The task is to find which of 10 crystals of space group Pm comes to a formation energy of -1.12 eV/atom, allowing 0.03 eV/atom. The candidates are calculated with PBE+D3(BJ) in VASP 6.6.1, one at a time. For each candidate, the mean nearest-neighbour distance has been calculated before, and the values are given in the table below.

| candidate | mean nearest-neighbour distance (Å) |
|---|---|
| Cd2Bi2BrClO4 | 2.279 |
| HfSnTe2S2 | 2.655 |
| W2Mo2Se3S5 | 2.432 |
| WMo3TeS7 | 2.432 |
| GaInSe2 | 2.509 |
| CdSnO2 | 2.140 |
| Al3GaIn4Se5S3 | 2.456 |
| ZrPtTe2Se2 | 2.617 |
| GeSnSeS3 | 2.489 |
| GeSn3Se7S | 2.632 |

The choice of candidates was guided by a trend seen in earlier results for crystals of space group Pm: those with a larger mean nearest-neighbour distance mostly have a higher formation energy.

The first candidate is GeSnSeS3, and its formation energy comes out as -0.37 eV/atom.

Since the result is above the target, a crystal with a smaller mean nearest-neighbour distance is chosen next. This is CdSnO2, whose mean nearest-neighbour distance is 2.140 Å, and it gives -1.13 eV/atom.

This matches the target of -1.12 eV/atom within the tolerance, so the search among the crystals ends here.